Data for TiV2W3N6 (Imm2): mean nearest-neighbour distance against strain along [001] under uniaxial stress

For TiV2W3N6 (Imm2), the strain along [001] under uniaxial stress is to be found at which the mean nearest-neighbour distance equals 2.1290 Å to within 0.0003 Å. The question is answered by calculations with r2SCAN, using VASP 6.6.1. No settings other than -3, -1.5, 0, +1.5 and +3 % were considered in the calculations.

At -1.5 %, the first run yields 2.1131 Å. The next run used +1.5 %, which gave 2.1282 Å. This setting was chosen on the side indicated by physics, since stretching a crystal usually moves its atoms apart and the preceding value was too low. The last step was in the right direction but insufficient, so the search is continued at +3 %, where 2.1290 Å is obtained. The target 2.1290 Å is thereby reached within the tolerance, and no further runs were made.